Using PBE in Quantum ESPRESSO 7.5, I searched for the biaxial strain in the (001) plane that gives BaSrZr2O6 (Cmcm) a mean nearest-neighbour distance of 2.229 Å, within 0.002 Å. The available settings are -1.6, -0.8, 0, +0.8 and +1.6 %, and I have no runs between them.

The run at 0 % comes first and gives 2.237 Å.

So far the result is too high, and stretching a crystal usually moves its atoms apart. I therefore tried −1.6 % next and got 2.217 Å.

A straight line through the last two runs reaches the target at about −0.64 %. The nearest available setting is −0.8 %, which gives 2.228 Å.

This is within the tolerance, so I stopped after three runs.